At which biaxial strain in the (001) plane does YSe (rock salt) reach a volume per atom of 23.20 Å³, within 0.06 Å³? I worked this out with PBE calculations in CP2K. Only -3, -2, -1 and 0 % are available as settings for these runs.

The run at -3 % came first, with 22.74 Å³. With the current value too low, and given that stretching a crystal usually gives it more volume, the sensible next step was -1 %. It produced 23.58 Å³. Drawing a straight line through the last two results puts the target near -1.9 %, so I went to the closest setting, -2 %, and got 23.16 Å³. With that, the target of 23.20 Å³ is met within the tolerance, and the search is done.